Which biaxial strain in the (100) plane gives the wanted maximum atomic spin moment for MnCoPd2 (Pmmm)

The task is to find the biaxial strain in the (100) plane at which the maximum atomic spin moment of MnCoPd2 (Pmmm) reaches 3.761 μB, within 0.004 μB. Calculations with PBEsol in FLEUR MaX-R8.1 answer it. The structures used here come from an earlier relaxation with PBE. The search is limited to -1.2, 0, +1.2 and +2.4 %. Runs cannot be made at any other setting.

The opening run uses 0 %. It yields 3.736 μB. The value is below the target. One run does not show which way to go. So a second run is made at -1.2 %, giving 3.711 μB. A straight line through the last two runs reaches the target at about +1.2 %. The nearest available setting is +1.2 %. It gives 3.763 μB. This lies within the tolerance. The search took three runs.